### Screening crystals that contain bromine by mean nearest-neighbour distance

Here we go through 10 crystals that contain bromine, calculating the mean nearest-neighbour distance of one at a time with r2SCAN in VASP 6.6.1, until one reaches 2.424 Å within 0.020 Å. For guidance, the table below gives the known mean atomic mass of each candidate.

```
candidate   structure  mean atomic mass (u)
Cs2Pb2IBr5     I4/mmm                   121
AgBr             Cmcm                    94
CdBr2        fluorite                    91
K2SnBr6         Fm-3m                    75
K2PbBrF6        Fm-3m                    48
Zn2PBr          P-6m2                    60
ScBr3       ReO3 type                    71
CuBiBr4          R-3m                    99
SrBrF          P4/nmm                    62
CsPbBr3          Pnma                   116
```

For crystals that contain bromine, earlier results suggest that the mean atomic mass and the mean nearest-neighbour distance tend to rise together. That helps in choosing which candidate to try.

1. The first candidate is Zn2PBr, and its mean nearest-neighbour distance comes out as 2.495 Å.
2. The result is above the target. Next is K2PbBrF6, with a lower mean atomic mass of 48 u, which gives 2.419 Å.

So this is the crystal that matches the target of 2.424 Å, and the search ends.